The search described here concerns the biaxial strain in the (001) plane at which the volume per atom of HfN (rock salt) attains 11.521 Å³, allowing a deviation of 0.020 Å³. It relies on calculations with PET-OMat-S, run in UPET 0.3.1. Only the settings -2.4, -1.6, -0.8 and 0 % are accessible to calculation.

The search begins at 0 %, where the result is 11.650 Å³. It is known that stretching a crystal usually gives it more volume. As the value at this stage is too high, the search proceeds to -0.8 %, which gives 11.508 Å³.

This value lies within the tolerance, and the search concludes. Interpolating between the calculated points, the target of exactly 11.521 Å³ would be reached at approximately -0.727 %.